We looked for the shear strain ε_xy that brings the shortest interatomic distance of Be2C (Fm-3m) to 1.840 Å, with a tolerance of 0.001 Å, using PBEsol in the unnamed code. The runs were limited to 0, +0.29, +0.57, +0.86, +1.14, +1.43, +1.71 and +2 %, so no other settings were available to us.

We started at 0 % and got 1.867 Å.

The value from the first run, at the extreme setting, was too high. With only one direction left to go, we moved on to +0.29 %. This run gave 1.863 Å.

From a straight line through the last two runs we expect the target at about +1.96 %. The nearest setting is +2 %, giving 1.840 Å.

That is within the tolerance, so the search stops here.